Using PBEsol in VASP, I searched for the strain along [010] under uniaxial stress at which PtRu7 (Fmm2) has a density of 13.957 g/cm³, with a tolerance of 0.020 g/cm³. Only a fixed set of settings was available for the calculations, namely -2, -1, 0, +1 and +2 %, so the answer has to be one of these.

I started at 0 %, which gives 13.876 g/cm³. It is known that stretching a crystal usually lowers its density. As the result up to this point was too low, this pointed towards −1 %, which gave 13.950 g/cm³. This is close enough to 13.957 g/cm³ to meet the tolerance, and so the search ended.